Calculations with WC in Quantum ESPRESSO 7.5 are used to find which of 11 crystals that contain tantalum has a volume per atom of 17.13 Å³. Candidates are taken one by one, and a deviation of up to 0.30 Å³ is accepted. The candidates and their known mean atomic masses are as follows.

```
candidate	structure	mean atomic mass (u)
TaNb3C4	Pm-3m	63.5
TaVN	P4/nmm	82.0
LiTaTe2	P6_3/mmc	110.8
TiTaSi2	Cmmm	71.2
Ba2TiTaO6	Fm-3m	59.9
TaRuPb2O6	P4/mmm	79.2
TaV2	cubic Laves	94.3
TaNb	Cmmm	136.9
TaRu3	Cu3Au type	121.0
TiTa	P4/nmm	114.4
LiTaO3	Cmcm	47.2
```

For crystals that contain tantalum, earlier results show that the volume per atom is mostly larger where the mean atomic mass is higher. This helps in choosing which candidate to try. The search starts with Ba2TiTaO6, which gives 13.16 Å³. Since the value is too low, TaV2 is chosen next for its higher mean atomic mass, 94.3 u. It gives 14.68 Å³. That is too low, so the next candidate has a higher mean atomic mass: TiTa, with 114.4 u. It gives 17.19 Å³. This crystal meets the target, which ends the search after three runs.